The aim is a lattice parameter c of 5.8573 Å for NiPdGe2 (P2_1/m), within 0.0080 Å, and the setting to vary is the pressure. Each run is an HSE06 calculation in the unnamed code. I can only run the calculation at 0, 3, 6 and 12 GPa, so I will restrict the search to these settings.

The first run, at 3 GPa, gives 5.9866 Å. Since the value is too high and pressure usually shortens the lattice parameters, I shift to 6 GPa. The result there is 5.9494 Å. The linear estimate from the last two runs is about 13.4 GPa. The nearest setting I can use is 12 GPa, and there I obtain 5.8572 Å. The result lies within the tolerance of the target, so I am done after three runs.